Task: find the strain along [100] under uniaxial stress at which TiO2 (Pbca) has an effective hole mass of 1.571 mₑ, within 0.005 mₑ. The runs use r2SCAN in VASP. Runs are possible only at -0.75, 0, +0.75 and +1.5 %.

Start at 0 %. The result is 1.502 mₑ. Too low. One point cannot show the direction. We try -0.75 % and get 1.472 mₑ. From the last two runs, a straight line puts the target at about +1.72 %. The nearest setting is +1.5 %. There we get 1.570 mₑ. The value lies within the tolerance, so we stop.

For reference, the table below shows each run in turn.

| strain (%) | hole mass (mₑ) |
|---|---|
| 0 | 1.502 |
| -0.75 | 1.472 |
| 1.5 | 1.570 |